### Finding a crystal with the right minimum direct gap among crystals that contain aluminium

Among 10 crystals that contain aluminium, we are looking for one with a minimum direct gap of 1.0 eV, within 0.2 eV. We compute the minimum direct gap for one crystal after another, using HSE06@PBE in GPAW. Before any of this, the structures had already been relaxed with PBEsol.

We don't have to calculate the mean atomic mass. It is already known for all candidates:

```
candidate   structure  mean atomic mass (u)
AlGaAg2O4        C2/m                    47
Al3GaB2P6        P31m                    30
Al2In4SbP5         Pm                    66
Al4Sb2AsP       I-42m                    57
CaHfAl2O6      P4/mmm                    37
CaLaAlO4         I4mm                    39
AlGa5As4P2         R3                    61
NaLiAl2S4      C222_1                    27
Al7InN8        P4/mmm                    26
AlGa5Sb6           Pm                    92
```

To choose the next candidate, we lean on earlier results for crystals that contain aluminium, which show that those with a higher mean atomic mass mostly have a smaller minimum direct gap.

1. We begin with NaLiAl2S4. The calculation gives 4.6 eV.
2. Too high. AlGa5As4P2, whose mean atomic mass is 61 u, is higher in mean atomic mass and gives 1.6 eV.
3. A straight line through the two latest results crosses the target at a mean atomic mass of about 68 u. So we pick Al2In4SbP5, with 66 u, and get 1.0 eV.

This is the crystal we were looking for, so the search ends here.